The question is at which strain along [1-100] under uniaxial stress the uniaxial stress of La2SeCl2F2 (R-3m) reaches -2.34 GPa, within 0.20 GPa. Calculations with PET-MAD-S 1.6+D3(BJ) in UPET 0.3.1 answer it. Runs are available only at -2.4, -1.2, +1.2 and +2.4 %.

Starting at -1.2 %, the calculation gives -1.12 GPa. So far the result is too high. Because more stretching needs more tensile stress, the search moved to -2.4 %. That run gave -2.35 GPa.

This value lies close enough to the target of -2.34 GPa. The search is complete. By interpolation, the setting for exactly -2.34 GPa is about -2.39 %.